Crystals that contain nitrogen: search for a given elastic constant C33

We searched 11 crystals that contain nitrogen for one with an elastic constant C33 of 453.50 GPa (within 10.00 GPa). Candidates were calculated one after another with PET-OMAD-S in UPET. Values of volume per atom for all candidates were available from earlier calculations:

```
candidate          volume per atom (Å³)
Ga4SbPN2 (I-42m)                 16.916
Zr2RuN3 (P-3m1)                  10.869
Ti2CdN2 (P4mm)                   15.772
Hf2TiNb2N5 (I4mm)                10.689
Ga3InSb3N (R3m)                  24.459
Ga2In3N5 (R3m)                   13.856
Al2PN (R-3m)                     11.826
AlGa5N6 (P3m1)                   11.231
HfTi2C2N (P-3m1)                 10.469
YSc2Al2N5 (R3m)                  10.605
LuInN2 (P4/mmm)                  12.711
```

Earlier results had shown that, for crystals that contain nitrogen, the volume per atom and elastic constant C33 mostly move in opposite directions, a larger volume per atom going with a lower elastic constant C33. This informed the choice.

A first calculation for LuInN2 gave 262.41 GPa. The value was below the target. We moved to a smaller volume per atom and took HfTi2C2N (10.469 Å³), which gave 450.24 GPa. This was the crystal we were looking for, so the search ended after two runs.